## Search for the biaxial strain in the (001) plane that gives NbVCN (P4/mmm) the wanted density

For NbVCN (P4/mmm), the biaxial strain in the (001) plane was sought at which the calculated density equals 7.506 g/cm³ within 0.030 g/cm³. All runs used PBEsol in VASP 6.6.1. Runs are restricted to -2.4, -1.2, 0, +1.2 and +2.4 %.

A value of 6.954 g/cm³ is obtained in the first run, at +2.4 %. It is known that stretching a crystal usually lowers its density. With the current value too low, +1.2 % is chosen next and yields 7.085 g/cm³. The linear estimate based on the last two runs is about -2.7 %. Running at the nearest available setting, -2.4 %, yields 7.507 g/cm³. That is close enough to 7.506 g/cm³, and the search concludes after three runs.